**CoRu (Pm): setting the density by biaxial strain in the (001) plane**

The question is which biaxial strain in the (001) plane brings the density of CoRu (Pm) to 10.912 g/cm³, within 0.020 g/cm³. Calculations with PBEsol in the unnamed code answer it. The set of possible settings is limited to -0.75, 0, +0.75 and +1.5 %.

The first run, at 0 %, gives 11.166 g/cm³. So far the result is too high. Since stretching a crystal usually lowers its density, the next setting is +0.75 %. It gave 11.040 g/cm³. A straight line through the last two results points to roughly +1.51 %. The next run uses +1.5 %, the nearest setting. It yields 10.918 g/cm³. This matches the target within the tolerance. The search ends here.